**Which of the crystals of the CsCl type reaches the wanted maximum zone-centre phonon frequency without LO shift**

We search 11 crystals of the CsCl type for a maximum zone-centre phonon frequency without LO shift of 259 cm⁻¹ within 7 cm⁻¹, running SCAN in VASP 6.6.1 for one candidate after another.

Previous calculations provide the volume per atom of every candidate, as listed below.

\begin{tabular}{lr}
\hline
candidate & volume per atom (Å³) \\
\hline
SrCd & 32.29 \\
HfRu & 16.43 \\
CoSi & 10.42 \\
BaCd & 37.29 \\
IrSi & 12.83 \\
NbRu & 15.71 \\
SrTl & 32.74 \\
AlRu & 13.02 \\
TaNb & 17.67 \\
NiSi & 10.84 \\
NbV & 15.51 \\
\hline
\end{tabular}

Among crystals of the CsCl type, a larger volume per atom has mostly gone with a lower maximum zone-centre phonon frequency without LO shift in earlier results. The search uses this to pick candidates. We start with SrCd. Its maximum zone-centre phonon frequency without LO shift comes out as 76 cm⁻¹. Below the target, so the search turns to a smaller volume per atom. NiSi, at 10.84 Å³, yields 174 cm⁻¹. The result is below the target. We move to a smaller volume per atom and try CoSi (10.42 Å³), which gives 262 cm⁻¹. With this result, the sought crystal is found and the search is complete.